### Finding the strain along [1-100] under uniaxial stress at which CaMg2Sb2 (P-3m1) reaches a target minimum direct gap

The minimum direct gap of CaMg2Sb2 (P-3m1) should come to 2.281 eV, within 0.020 eV. Calculations in GPAW 26.7.0 with GLLB-SC show at which strain along [1-100] under uniaxial stress this happens. A prior relaxation with PBE supplies the structures used here. Runs are possible only at -1.2, 0, +1.2 and +2.4 %.

The first run, at 0 %, gives 2.503 eV. That is too high. One run does not show which way to go, so a second run follows at +1.2 %. It gives 2.386 eV. A linear estimate places the target at about +2.3 %. Since +2.4 % is the nearest available setting, the next run uses it and gives 2.269 eV. With this result inside the tolerance, the search ends. It takes three runs in all.

This table collects the runs described above and keeps their original order.

| strain (%) | minimum direct gap (eV) |
|---|---|
| 0 | 2.503 |
| 1.2 | 2.386 |
| 2.4 | 2.269 |